We search 13 crystals that contain magnesium for one with a density of 4.61 g/cm³, within 0.09 g/cm³. One candidate at a time is calculated with PET-OMAD-S+D3(BJ) in UPET 0.3.1. We already know the mean atomic mass of each candidate. These values are listed here.

```
candidate    structure  mean atomic mass (u)
Mg3CdTe4          Amm2                 86.97
Mg2HgTe2Se        P3m1                 97.23
MgZnSe2         P6_3mc                 61.91
Mg2CdCl6          C2/m                 41.52
MgZnO2              Cm                 30.42
MgGePN            P3m1                 35.48
MgCdHgS3          P3m1                 72.25
MgCd5Te6          P3m1                112.66
Mg4AsBr3Cl2      P-62m                 48.28
CaMgPb2P4       P222_1                 75.33
Mg2AlAgS4        I-42m                 38.96
Mg2SeS           P-4m2                 39.91
MgSnN2            P3m1                 42.76
```

The choice is guided by earlier results for crystals that contain magnesium. In these, the crystals with a higher mean atomic mass mostly also have a higher density.

Starting with Mg2AlAgS4, we obtain 3.09 g/cm³.

The result is below the target. The next choice is a crystal with a higher mean atomic mass: CaMgPb2P4, at 75.33 u. It gives 4.58 g/cm³.

This matches the target of 4.61 g/cm³ within the tolerance, so this crystal is the one we are looking for.